Search among crystals that contain tellurium for a given band gap

The aim is to find which of 15 crystals that contain tellurium has a band gap of 1.147 eV, within 0.080 eV. The band gap is calculated with HSE06@PBE in GPAW 26.7.0, one candidate at a time. Structural relaxation preceded these calculations and was done with LDA.

The mean atomic mass of each candidate is already known:

```json
[
  {"candidate": "Cd2TeSe", "structure": "P3m1", "mean atomic mass (u)": 107.85},
  {"candidate": "CdPbTe2", "structure": "R3m", "mean atomic mass (u)": 143.70},
  {"candidate": "Rb2Zn3TeN2", "structure": "P6/mmm", "mean atomic mass (u)": 65.34},
  {"candidate": "ZnCd3TeSe2S", "structure": "Cm", "mean atomic mass (u)": 90.03},
  {"candidate": "Pb3TeSe2", "structure": "C2/m", "mean atomic mass (u)": 151.19},
  {"candidate": "Mg3Zn5Te2Se6", "structure": "P1", "mean atomic mass (u)": 70.55},
  {"candidate": "ZnCdTe2", "structure": "P-4m2", "mean atomic mass (u)": 108.25},
  {"candidate": "ZnCdTe2", "structure": "R3m", "mean atomic mass (u)": 108.25},
  {"candidate": "Cs4WTeO6", "structure": "P3", "mean atomic mass (u)": 78.26},
  {"candidate": "Be6TeSe5", "structure": "Cm", "mean atomic mass (u)": 48.04},
  {"candidate": "Mg4Te3Se", "structure": "P3m1", "mean atomic mass (u)": 69.87},
  {"candidate": "Zn8Cd2TeSe4S5", "structure": "Pm", "mean atomic mass (u)": 67.58},
  {"candidate": "Mg5HgTe6", "structure": "P3m1", "mean atomic mass (u)": 90.64},
  {"candidate": "KTlTeCl6", "structure": "P4_2/mmc", "mean atomic mass (u)": 64.86},
  {"candidate": "Rb2TeCl6", "structure": "Fm-3m", "mean atomic mass (u)": 56.80}
]
```

For crystals that contain tellurium, earlier results show that a higher mean atomic mass mostly goes with a smaller band gap, and the choice of candidates follows this.

1. Rb2Zn3TeN2 comes first and gives 1.455 eV.
2. Since the value exceeds the target, Cs4WTeO6 follows, with a higher mean atomic mass (78.26 u) and a result of 3.307 eV.
3. The result for Cs4WTeO6 runs against the rule of thumb and away from the target, showing that more than the mean atomic mass counts. The search goes on. Since the value exceeds the target, Pb3TeSe2 follows, with a higher mean atomic mass (151.19 u) and a result of 0.495 eV.
4. The last two results, joined by a straight line, point to a mean atomic mass of about 134.28 u. The nearest candidate left is CdPbTe2 (143.70 u), which gives 1.164 eV.

With the target of 1.147 eV met within tolerance, this crystal ends the search. In total, four runs were made.